The question here is which of 13 crystals of three elements has a maximum zone-centre phonon frequency without LO shift of 231 cm⁻¹ to within 20 cm⁻¹. We calculate the maximum zone-centre phonon frequency without LO shift candidate by candidate with SevenNet-0, using SevenNet 0.13.0.

For reference, the table below lists the volume per atom of each candidate, taken from earlier calculations.

| candidate | volume per atom (Å³) |
|---|---|
| AlInCu (half-Heusler) | 18.911 |
| TaNb3O8 (Cmmm) | 12.222 |
| Co6PdPt (P4/mmm) | 12.110 |
| ScIn3O6 (R3) | 12.974 |
| AgRh2Ru (P3m1) | 15.066 |
| HfNiSi2 (Pmn2_1) | 14.133 |
| Al2RhRu (P4/mmm) | 13.579 |
| NbW2Si6 (Fmmm) | 14.171 |
| NiCu2Ir (Cm) | 12.364 |
| Pb2As2O7 (Fd-3m) | 13.047 |
| Ta5RuW4 (P4/mmm) | 16.917 |
| TiGeO4 (Cmmm) | 10.253 |
| Ga3InP4 (Amm2) | 22.208 |

In earlier results for crystals of three elements, candidates with a larger volume per atom mostly had a lower maximum zone-centre phonon frequency without LO shift, so we let the volume per atom steer the search.

The first candidate is Al2RhRu, with a maximum zone-centre phonon frequency without LO shift of 372 cm⁻¹.

Since the value is too high, the next candidate should have a larger volume per atom. We chose Ta5RuW4, with 16.917 Å³, and found 151 cm⁻¹.

A linear estimate from the two latest results points to a volume per atom around 15.709 Å³, and AgRh2Ru (15.066 Å³) is the nearest candidate still left. It gives 223 cm⁻¹.

The result falls within the tolerance, so this is the crystal the search was after.